## Selecting among crystals that contain selenium by volume per atom

Which of 10 crystals that contain selenium reaches a volume per atom of 20.7 Å³, within 0.3 Å³? Candidates are calculated one after another with PBE+D3(BJ) in VASP. Candidates and their mean atomic mass, known beforehand:

```
candidate,mean atomic mass (u)
VMoSe2S2 (P-6m2),61.5
TiTeSe (R3m),84.8
VSnSe2S2 (P-3m1),65.3
VPtSe2S2 (P3m1),78.0
InSb2Se4Br (C2/m),94.3
WMo2Se4S2 (Cm),84.0
Sc2Bi2Se3 (R-3m),106.4
Re2Sn2SeS7 (P3m1),76.1
NbMoSe4 (Cm),84.1
Nb2TeSeS2 (R3m),76.1
```

Among crystals that contain selenium, a higher mean atomic mass has mostly gone with a larger volume per atom in earlier results. The search uses this to choose candidates. Starting with InSb2Se4Br, the calculated volume per atom is 27.0 Å³. To bring the value down, VSnSe2S2 (mean atomic mass 65.3 u, so lower) is tried: 20.9 Å³. With this result inside the tolerance, this crystal is the answer. The search ends.